Question: which of 11 crystals that contain yttrium has a Young's modulus of 263 GPa, within 4 GPa? The Young's modulus is calculated for one candidate at a time, with PET-MAD-S 1.6+D3(BJ) in UPET.

Each candidate already has a calculated formation energy. These are:

| candidate | formation energy (eV/atom) |
|---|---|
| YScInN3 (Imm2) | -1.4394 |
| YSc2GaN4 (R3m) | -1.6826 |
| YSc4Al4GaN10 (C2) | -1.6748 |
| Y2ScInN4 (R3m) | -1.5948 |
| YSc2N3 (P-3m1) | -2.1803 |
| YSc4N5 (I4/m) | -2.2190 |
| Y2Sc2InN5 (C2/m) | -1.7250 |
| YScAl4N6 (Pm) | -1.5307 |
| YGa2N3 (P-3m1) | -0.7699 |
| YGaIn2N4 (Cm) | -0.6221 |
| YSc2AlN4 (P2/m) | -1.8694 |

Guide for the choice: in earlier results for crystals that contain yttrium, a higher formation energy mostly comes with a lower Young's modulus. Run 1 is YSc4N5. Result: 368 GPa. To bring the value down, YScInN3 is chosen (formation energy -1.4394 eV/atom, higher). Result: 278 GPa. Since the value is too high, a crystal with a higher formation energy is chosen next. This is YGa2N3, with -0.7699 eV/atom, and it gives 263 GPa. Match found. The search ends with this crystal.